### Progress on a search of films with (11-20) faces by ionisation energy

Which of the 12 films with (11-20) faces reaches an ionisation energy of 5.540 eV, within 0.090 eV? We answer this by calculating candidates one at a time with HSE06 in VASP 6.6.1. The crystal structures were relaxed beforehand with r2SCAN, a different method from the one used for these values.

For each candidate, the band gap is known from previous calculations, as listed below.

| candidate | crystal structure | film | band gap (eV) |
|---|---|---|---|
| ZnHgTeSe(11-20) | P3m1 | 6.4 Å | 2.24 |
| GaInAs2(11-20) | P3m1 | 6.2 Å | 1.50 |
| SiSn(11-20) | wurtzite | 8.4 Å, H-capped | 2.12 |
| InCdSbS(11-20) | R3m | 8.8 Å | 1.83 |
| ZnCd4Te4Se(11-20) | R3m | 6.7 Å | 2.28 |
| Sr2Au2AsP(11-20) | P-6m2 | 11.0 Å | 0.45 |
| KSn2AsBr2(11-20) | P-6m2 | 8.3 Å | 1.05 |
| Al4SbAsP2(11-20) | R3m | 6.1 Å | 0.74 |
| B5Sb2AsP2(11-20) | R3m | 3.4 Å | 2.02 |
| SrBi2O6(11-20) | P-31m | 5.6 Å | 2.42 |
| GaIn2Sb2As(11-20) | P3m1 | 4.4 Å | 1.83 |
| Be4CdSe2S3(11-20) | R3m | 7.2 Å | 3.67 |

For films with (11-20) faces, previous results suggest that the band gap and the ionisation energy tend to rise together: a larger band gap mostly means a higher ionisation energy. The search makes use of this. The first candidate is B5Sb2AsP2(11-20), and its ionisation energy comes out as 5.884 eV. That is too high, so the next candidate should have a smaller band gap. We chose InCdSbS(11-20), whose band gap is 1.83 eV, and it gives 5.482 eV. The result lies close enough to 5.540 eV, which makes this crystal the one we wanted. The search ended after two runs.